Our target is a strain normal to the plane of -0.927 % for SrCaRu2O6 (I-42m), with a tolerance of 0.200 %. The quantity to vary is the biaxial strain in the (110) plane. Calculations are done with SevenNet-l3i5 in SevenNet. Only the settings -2, -1, +1 and +2 % are available for the calculations.

The first run is at -1 %. It gives 0.972 %. Physics helps here: a crystal that is stretched in a plane usually gets thinner across it. The current value is too high. So we move to +2 %. Its result is -1.934 %. A straight line through the last two runs reaches the target at about +1.0 %. The nearest available setting is +1 %. It gives -0.977 %. That is close enough to -0.927 %. No further run is needed.

The table that follows repeats each run described above. The runs are given in the order in which they were made.

```
strain (%),normal strain (%)
-1,0.972
2,-1.934
1,-0.977
```